We look for the strain along [0001] under uniaxial stress at which the maximum zone-centre phonon frequency without LO shift of ScAl3O6 (R3) reaches 858.4 cm⁻¹, within 1.0 cm⁻¹, using rigid-ion Morse in LAMMPS 22 Jul 2025. Any run has to use one of 0, +1.2, +2.4 and +3.6 %.

Starting at 0 %, the calculation yields 877.8 cm⁻¹. Starting from an extreme setting left just one direction open once the first value proved too high. Next in line is +2.4 %, which yields 858.3 cm⁻¹. This lies within the tolerance of the target, so the search ends after two runs.